Which of these 11 crystals of space group R3m has a Debye temperature of 531 K, within 20 K? The Debye temperature is calculated for one candidate at a time with MACE-MPA-0 in MACE.

The mean atomic mass of every candidate is already known and listed below.

```
candidate,mean atomic mass (u)
TiCrSiN,35
TiMoCN,42
Sn4Se7S,88
ScZn3InO6,41
MgSc2O4,25
Mg3Cd4O7,45
Cd7Se2S5,79
Cd2Pb3SeS4,105
GaAlAs2,62
Ge2PbC,91
Al4Sb2AsP,57
```

In earlier results for crystals of space group R3m, the Debye temperature was mostly lower where the mean atomic mass was higher. This helps decide which candidate to try.

For Sn4Se7S, the first candidate, the calculation gives 210 K. The result is too low. We move to TiCrSiN, whose mean atomic mass is lower at 35 u, and get 529 K. This is the one. No further candidates are needed.